It is to be determined at which strain along [100] under uniaxial stress the mean nearest-neighbour distance of BiSbTe2Se (P2_1/m) is 3.000 Å, with a tolerance of 0.001 Å. PBE+D3(BJ) calculations in VASP are used for this. For this question, results can be obtained at -2.4, -1.2, 0, +1.2 and +2.4 % only.

A first run was made at −1.2 %, giving 2.985 Å. The value obtained so far is too low. Since stretching a crystal usually moves its atoms apart, the next run is made with 0 %, which gives 2.990 Å. According to a straight line through the last two points, the target lies at about +2.4 %. A run at the nearest setting, +2.4 %, yielded 3.000 Å. The tolerance is met, so the search is ended here.